Finding a crystal with a wanted effective hole mass among crystals that contain beryllium

Using PBE in GPAW 26.7.0, we will calculate the effective hole mass of 16 crystals that contain beryllium one by one until we find one at 0.172 mₑ, allowing a deviation of 0.030 mₑ.

Since the band gap of each candidate was calculated earlier, we can list it right away:

```
candidate           band gap (eV)
Be2HgTe2Se (I-4m2)          0.729
Be3CdSe2S2 (P3m1)           2.254
Be6Te5Se (Cm)               2.012
Be6TeSe5 (Cm)               2.402
Be2CdHgSe4 (P3m1)           0.653
MgZnBeTe3 (P3m1)            1.744
Be2SiGeAs4 (I-4)            0.590
ZnBeTeSe (P3m1)             1.200
MgBeCd2Te4 (Cm)             1.290
ZnBeHgTe3 (P3m1)            0.477
SrBeS4 (P2_1/c)             0.858
Be4TeSe3 (P-43m)            2.080
Zn3BeS4 (P3m1)              2.497
KBe2BO3F2 (R32)             6.058
Be2CdHgTe4 (P3m1)           0.812
BeCd2Te2Se (P3m1)           0.552
```

For crystals that contain beryllium, earlier results show a common pattern: when the band gap is larger, the effective hole mass is mostly larger as well. Let's use that to pick candidates.

As a first try, Be2CdHgSe4 gives 0.278 mₑ.

Because the result is too high, we choose ZnBeHgTe3, whose band gap of 0.477 eV is smaller. Its result is 0.158 mₑ.

This is the crystal we were looking for, so the search is finished.